**Screening crystals that contain zinc by density**

Among 13 crystals that contain zinc, we look for one with a density of 5.454 g/cm³, within 0.070 g/cm³. We calculate candidates one by one with SCAN in GPAW. Our starting point is the mean atomic mass of each candidate, listed below.

```
candidate,structure,mean atomic mass (u)
KZnP,P-6m2,45
ZnCdTe2,P3m1,108
Zn4SeS3,P-43m,55
Mg3ZnO4,Pm-3m,25
ZnSe,zinc blende,72
Zn2Cd2SeS3,P3m1,66
Zn4Te2SeS,P-42m,78
Zn2TeS,P3m1,73
MgZnSe2,R-3m,62
Zn3TeSe2,I-4m2,80
ZnTe,P6_222,96
Zn4TeSeS2,P-42m,67
ZnAu,CsCl type,131
```

Earlier results for crystals that contain zinc show that those with a higher mean atomic mass mostly have a higher density. We use this to guide the choice.

Our first choice, Zn4SeS3, yields 4.509 g/cm³.

The result falls short, so we pick Zn2Cd2SeS3, whose mean atomic mass is higher at 66 u. We obtain 4.799 g/cm³.

A linear estimate from the last two results points to a mean atomic mass of about 91 u. We take ZnTe, at 96 u the closest remaining candidate, and obtain 6.327 g/cm³.

The value is too high. Next comes Zn3TeSe2, whose mean atomic mass of 80 u is lower, and it gives 5.501 g/cm³.

This crystal meets the requirement, and we end the search.